A target minimum direct gap among crystals that contain zinc

To find a minimum direct gap of 1.55 eV within 0.10 eV among 9 crystals that contain zinc, the candidates are calculated one by one with LDA in CP2K 2026.2. For each candidate, the mean nearest-neighbour distance is known from earlier calculations and is given below.

| candidate | mean nearest-neighbour distance (Å) |
|---|---|
| ZnPbSe2 (P3m1) | 2.529 |
| Zn3HgS4 (P-4m2) | 2.329 |
| ZnCd2Te3 (Imm2) | 2.671 |
| Zn5TeSe2S2 (I-4m2) | 2.390 |
| Mg2ZnO3 (I4/mmm) | 2.097 |
| ZnCO3 (R-3c) | 1.444 |
| ZrZnO3 (R3c) | 1.992 |
| ZnAl2Se4 (spinel) | 2.458 |
| ZnAg2SnS4 (Pmn2_1) | 2.353 |

For crystals that contain zinc, earlier results indicate that the mean nearest-neighbour distance and the minimum direct gap mostly move in opposite directions: a larger mean nearest-neighbour distance tends to accompany a smaller value of minimum direct gap. The choice of candidates follows this.

The calculation for ZnPbSe2, taken first, yields 1.16 eV.

Too low a value calls for a smaller mean nearest-neighbour distance, so ZnAl2Se4 (2.458 Å) follows. It gives 1.61 eV.

With this result the search for a crystal matching 1.55 eV is complete.